The task: among 13 crystals of four elements, find one whose density is 4.40 g/cm³, within 0.20 g/cm³. We run PBE in VASP 6.6.1 for one crystal at a time. Here is the mean atomic mass of each candidate. These values are already known.

| candidate | structure | mean atomic mass (u) |
|---|---|---|
| Al5Ga2InN8 | P-42m | 31 |
| Ni2IrRuSi8 | P4/mmm | 53 |
| TiGaNiCu | P4mm | 60 |
| KLiHfN2 | P-4m2 | 51 |
| LiFeP2O7 | P2_1 | 22 |
| ZnCuSn2O6 | Cm | 46 |
| ZnInNiSn | P3m1 | 89 |
| Mg2Hg3SeS4 | R3m | 86 |
| K6CrRhF12 | R-3m | 31 |
| Ti3Mo3SiGe2 | P-62m | 67 |
| Al2Ga2SiO8 | Cm | 27 |
| Cu4SiSnO8 | P2/m | 38 |
| ZrTiPb2O6 | R3m | 65 |

To choose, we use what earlier results show for crystals of four elements. Those with a higher mean atomic mass mostly have a higher density as well. Our first calculation is for TiGaNiCu. It gives 7.23 g/cm³. That is too high. So next we pick a crystal with a lower mean atomic mass: LiFeP2O7, at 22 u. It gives 2.91 g/cm³. Using a straight line through the last two results, we aim for a mean atomic mass near 35 u. The best match left is Cu4SiSnO8, at 38 u. It gives 5.87 g/cm³. The result is too high. We move to a lower mean atomic mass and take Al2Ga2SiO8 (27 u). It gives 4.31 g/cm³. That is close enough to 4.40 g/cm³. This crystal is the one we wanted.